## Finding the pressure that gives ZnSe (zinc blende) the wanted minimum direct gap

The task is to find the pressure at which the minimum direct gap of ZnSe (zinc blende) reaches 2.684 eV, within 0.010 eV. We answer this with GLLB-SC calculations in GPAW. All structures used here were first relaxed with PBEsol. Calculations are limited to this set: 0, 1, 2 and 4 GPa.

Starting at 0 GPa, we obtain 2.387 eV. The first run, at the outermost setting, gave a value that is too low. With that, the search can only move in one direction. Next comes 1 GPa, with a result of 2.465 eV.

From the last two runs, a linear estimate puts the target at roughly 3.8 GPa. We run at 4 GPa, as close as we can get, and obtain 2.677 eV. This is within the tolerance of the target, so the search stops here.